# Control of the strain along [1-100] under uniaxial stress to set the volume per atom of AlBN2 (P3m1)

Objective: the strain along [1-100] under uniaxial stress at which AlBN2 (P3m1) has a volume per atom of 8.30 Å³, to within 0.01 Å³. Method: PET-OMat-S as implemented in UPET 0.3.1. Calculations are available only at the following settings: -2.25, -1.5, -0.75 and 0 %.

The first setting, -2.25 %, yields 8.26 Å³. It is known that stretching a crystal usually gives it more volume. As the value so far is too low, the search moves to -0.75 %, which gives 8.33 Å³. A linear fit to the two most recent results places the target near -1.39 %. At -1.5 %, the nearest setting available, the result is 8.30 Å³. This agrees with the target within the tolerance. The search ends after three runs.